The volume per atom of W4Se5S3 (Pm) should reach 19.0 Å³ within 0.1 Å³. The biaxial strain in the (001) plane is varied to find the point. Method: r2SCAN+D3(BJ), program: VASP. Calculations can be done for -1.6, -0.8, 0, +0.8 and +1.6 % and for no other settings.

The search starts at 0 %, which gives 19.5 Å³. Stretching a crystal usually gives it more volume. The value so far is too high. So -0.8 % is tried next. It gives 19.3 Å³.

By a straight line through the last two results, the target lies near -2.00 %. -1.6 % is the closest setting available. It yields 19.0 Å³. This is close enough. The search is complete after three runs.